Search over strain along [110] under uniaxial stress for a target transverse speed of sound of ScAlN2 (P4/mmm)

Calculations (PBEsol, Quantum ESPRESSO 7.5) are used to find at which strain along [110] under uniaxial stress the transverse speed of sound of ScAlN2 (P4/mmm) equals 6.44 km/s, to within 0.01 km/s. Runs are possible only at the following settings: 0, +1.2, +2.4 and +3.6 %.

The search begins at 0 %, which gives 6.53 km/s. With the first value too high and the first setting already at the edge of the range, all remaining candidates lie on one side. The run at +1.2 % followed, giving 6.48 km/s.

The last two runs, joined by a straight line, put the target near +2.2 %. At +2.4 %, the nearest available setting, 6.43 km/s is obtained. This is within the tolerance, and the search ends.

The table below lists each run described above, in the sequence in which it was made.

```
strain (%)  transverse speed of sound (km/s)
0                                       6.53
1.2                                     6.48
2.4                                     6.43
```